The task is to find which of 11 crystals of space group Pmmm that contain ruthenium has a maximum zone-centre phonon frequency without LO shift of 248.5 cm⁻¹, within 2.0 cm⁻¹. We calculate the maximum zone-centre phonon frequency without LO shift one candidate at a time with PBEsol in VASP.

We have the mean atomic mass for all candidates in advance, as listed here.

| candidate | mean atomic mass (u) |
|---|---|
| CoIrRuW | 134.0 |
| Al5Ru | 39.3 |
| TaCoIrRu | 133.3 |
| CoPdPtRu | 115.4 |
| NbCoIrRu | 111.3 |
| Co3Ni2Ru | 65.9 |
| CoNiRu2 | 79.9 |
| NbCoRuMo | 87.2 |
| Ru3W | 121.8 |
| TaCoRhRu | 111.0 |
| TaRu2W | 141.7 |

Among crystals of space group Pmmm that contain ruthenium, those with a higher mean atomic mass mostly have a lower maximum zone-centre phonon frequency without LO shift, according to earlier results. We use this to choose the next candidate.

1. The search begins with Al5Ru. Its maximum zone-centre phonon frequency without LO shift comes out at 424.2 cm⁻¹.
2. To bring the value down, we pick a crystal with a higher mean atomic mass, TaCoIrRu at 133.3 u. It gives 215.1 cm⁻¹.
3. Fitting a straight line to the last two points gives a mean atomic mass of roughly 118.3 u. Of the remaining crystals, CoPdPtRu comes closest at 115.4 u. It yields 234.4 cm⁻¹.
4. A straight line through the last two results puts the target at a mean atomic mass of about 102.3 u. The closest remaining candidate is TaCoRhRu, at 111.0 u, and it gives 232.4 cm⁻¹.
5. The value for TaCoRhRu goes the wrong way despite its mean atomic mass. The rule of thumb has limits, and the search carries on. To raise the value, we pick a crystal with a lower mean atomic mass, CoNiRu2 at 79.9 u. It gives 248.1 cm⁻¹.

The result lies within the tolerance, so this is the crystal we look for, found after five runs.